## Which of the crystals that contain tellurium has the required volume per atom

Exercise: which of 12 crystals that contain tellurium has a volume per atom of 35.48 Å³, within 0.40 Å³? The volume per atom is calculated one candidate at a time with PBE+D4 in CP2K 2026.2. The table lists the known mean atomic mass of every candidate.

| candidate | structure | mean atomic mass (u) |
|---|---|---|
| Ga2TeSe | P-3m1 | 86.5 |
| InBiTeO | P4/nmm | 116.8 |
| InTe | R3m | 121.2 |
| MgTe | NiAs type | 76.0 |
| TeSe | P4/mmm | 103.3 |
| As2Te2Se | C2/m | 96.8 |
| Bi3Te2O | P-3m1 | 149.7 |
| Zn2TeS | P-4m2 | 72.6 |
| As2Te2Se | R3m | 96.8 |
| Cd3HgTe4 | Pm | 131.0 |
| MgTe | rock salt | 76.0 |
| Ga2CdTe4 | I-4 | 108.9 |

Among crystals that contain tellurium, a higher mean atomic mass mostly goes with a larger volume per atom, according to earlier results. The search uses this rule.

A first calculation, for InBiTeO, yields a volume per atom of 24.09 Å³. The result falls short of the target. We therefore choose Cd3HgTe4, whose mean atomic mass is higher (131.0 u), and obtain 35.31 Å³. The condition is satisfied, and the search is complete after two runs.